Search among crystals that contain tin for a crystal with the wanted formation energy

Which of 11 crystals that contain tin has a formation energy of -1.10 eV/atom, within 0.10 eV/atom? We calculate the formation energy for one candidate at a time with MACE-MPA-0 in MACE 0.3.16. From earlier calculations, the volume per atom of every candidate is already known:

\begin{tabular}{lrr}
\hline
candidate & structure & volume per atom (Å³) \\
\hline
Ni4Pt4Ge3Sn5 & Pm & 17.97 \\
MgSnAs2 & Ima2 & 35.43 \\
V3Ge2Sn2C3 & P3m1 & 16.46 \\
HfSnO3 & R3m & 14.90 \\
Si4Ge3Sn2Pb2C5 & Pm & 17.73 \\
BaIn2SnO6 & P4/mmm & 14.87 \\
Ni6Cu2AuSn3 & P-3m1 & 13.86 \\
Ge3Sn & P-6m2 & 26.17 \\
Zn2CdSnO4 & P4mm & 16.13 \\
Si2GeSnO8 & Immm & 9.56 \\
CuAg2AuPd2Sn2 & Pm & 17.52 \\
\hline
\end{tabular}

Earlier results for crystals that contain tin show that those with a larger volume per atom mostly have a higher formation energy. This guides the choice of the next candidate.

First, we calculate BaIn2SnO6 and obtain -1.46 eV/atom. Since the value is too low, the next choice is CuAg2AuPd2Sn2, with a larger volume per atom of 17.52 Å³. The calculation returns -0.18 eV/atom. From a straight line through the two latest points, the target lies at a volume per atom of about 15.62 Å³. Among the rest, Zn2CdSnO4 with 16.13 Å³ is closest. It returns -1.13 eV/atom. That identifies the crystal in question, which ends the search after three runs.